## Dependence of the maximum zone-centre phonon frequency without LO shift of GaInP2 (R3m) on strain along [0001] under uniaxial stress

Question: at which strain along [0001] under uniaxial stress does the maximum zone-centre phonon frequency without LO shift of GaInP2 (R3m) reach 348.85 cm⁻¹, within 0.40 cm⁻¹? The answer is obtained from PBEsol calculations in VASP 6.6.1. Calculations are available only at 0, +0.5, +1 and +1.5 %.

Run 1: 0 %, result 351.85 cm⁻¹.

The value from the first run, taken at the outermost setting, was too high. This left one side of the range open, and +1 % was tried next, with the result 346.07 cm⁻¹.

The straight line through the previous two results meets the target at roughly +0.52 %, so the next run is at +0.5 %, the closest setting available. It gives 348.97 cm⁻¹.

This meets the target: at +0.5 %, the value is 348.97 cm⁻¹. The search took three runs.

Complete list of runs, in order of execution:

```
strain (%)  max. phonon at Γ, no LO shift (cm⁻¹)
0                                         351.85
1                                         346.07
0.5                                       348.97
```